**Which biaxial strain in the (001) plane sets the in-plane stress of Ti3Ag (Cu3Au type) to a given value**

Calculations with PET-OMat-S in UPET were used to find the biaxial strain in the (001) plane at which the in-plane stress of Ti3Ag (Cu3Au type) is -2.69 GPa, within 0.20 GPa. There are no runs outside -2, -1, +1 and +2 %, so intermediate settings cannot be checked.

Starting at -1 % gives -1.06 GPa. The value so far is too high. Since more stretching needs more tensile stress, the next setting to try is -2 %, which gives -2.75 GPa. That is close enough to -2.69 GPa to be within the tolerance, so no further runs are needed.